Using PBEsol in VASP 6.6.1, we search for the pressure that brings the density of AlRh (CsCl type) to 8.40 g/cm³, accepting any result within 0.01 g/cm³. Only the settings 0, 2.5, 5 and 7.5 GPa are available for runs.

At 0 GPa, the starting point, the result is 8.22 g/cm³. Our current value was too low. Physics helps here: pressure raises the density. That fixes the side of the next setting, 2.5 GPa, and the run there gave 8.31 g/cm³. A linear estimate from the two most recent runs gives about 5.0 GPa. The nearest available setting is 5 GPa, which yields 8.40 g/cm³. This result is inside the tolerance, so the search is complete.

The runs described so far are summarised below, in the order in which we made them.

```
pressure (GPa)	density (g/cm³)
0	8.22
2.5	8.31
5	8.40
```